### Searching crystals that contain aluminium for a target minimum direct gap

Among 8 crystals that contain aluminium, we look for one whose minimum direct gap equals 1.7 eV to within 0.1 eV. The minimum direct gap is calculated with PBEsol+D3(BJ) in GPAW, one candidate after another. All crystal structures had first been relaxed with PBEsol, and the calculations were then carried out on those structures.

As a guide, the following table gives the known mean atomic mass of each candidate.

| candidate | structure | mean atomic mass (u) |
|---|---|---|
| Al2AsP | Pmn2_1 | 40.0 |
| AlGaInSb3 | Imm2 | 96.1 |
| Al2InSb3 | P3m1 | 89.0 |
| AlIn3As2P2 | Cm | 72.9 |
| AlHO2 | Pnma | 15.0 |
| AlGa2SbAs2 | Imm2 | 73.0 |
| AlBiO4 | P3_221 | 50.0 |
| Al3GaAs3P | Pm | 50.8 |

For crystals that contain aluminium, earlier results suggest that the mean atomic mass and the minimum direct gap tend to move in opposite directions: a higher mean atomic mass mostly comes with a smaller minimum direct gap. This helps us choose among the candidates.

For the first candidate, Al3GaAs3P, the minimum direct gap comes to 1.3 eV.

To raise the result, a candidate with a lower mean atomic mass is selected: Al2AsP (40.0 u), giving 1.5 eV.

Since the value is too low, the search turns to a lower mean atomic mass, choosing AlHO2 (15.0 u). It gives 6.0 eV.

At this point the search can go no further. The rule we have followed, together with what the calculations have shown, puts the mean atomic mass of the wanted crystal somewhere between 15.0 u and 40.0 u, yet none of the remaining candidates lies there. Of everything computed in the three runs, the value for Al2AsP came closest, at 1.5 eV.